# Dependence of the minimum direct gap of MoTe2 (P6_3/mmc) on the number of layers

The question is at which number of layers the minimum direct gap of MoTe2 (P6_3/mmc) reaches 1.451 eV, within 0.006 eV. Calculations with GLLB-SC in GPAW provide the answer. Before the calculations, the structures were relaxed with r2SCAN+rVV10. Only the settings 1, 2, 3 and 4 layers can be examined, as the runs are restricted to these values.

The search begins at 4 layers, where the value is 1.425 eV. With the first run placed at one end of the range of settings and its result too low, the remaining candidates all lay on one side, and the following run, at 3 layers, gave 1.450 eV. That result falls within the tolerance, which brought the search to an end.